## Going through crystals that contain platinum to match a density of states near the Fermi level

Here we have 11 crystals that contain platinum, and we want the one whose density of states near the Fermi level is 1.30 states/eV per atom, give or take 0.05 states/eV per atom. The density of states near the Fermi level of each candidate gets calculated with PBEsol in Quantum ESPRESSO, one after the other. Earlier calculations have the volume per atom for all the candidates, listed below.

| candidate | structure | volume per atom (Å³) |
|---|---|---|
| PtGe2 | Pnnm | 17.380 |
| NiPt | Pmmn | 12.910 |
| PdPtTe2 | Pmmm | 26.656 |
| AlCoPtRu2 | I4mm | 13.158 |
| CoNi2Pt | P2/m | 11.773 |
| NiPt | CsCl type | 12.713 |
| PtPb | NiAs type | 21.805 |
| CuPtMo6 | Pm-3 | 14.761 |
| PtIrSi | half-Heusler | 14.776 |
| PtMo3 | Pm-3n | 15.178 |
| LaPt2Si | R-3m | 19.792 |

Earlier results for crystals that contain platinum show that those with a larger volume per atom mostly have a lower density of states near the Fermi level, so we use that to choose.

We start with PtGe2, whose density of states near the Fermi level comes out as 0.37 states/eV per atom. The result lies below the target. The next candidate therefore has a smaller volume per atom, namely CoNi2Pt at 11.773 Å³, and gives 1.30 states/eV per atom. That matches 1.30 states/eV per atom, so the search ends here after two runs.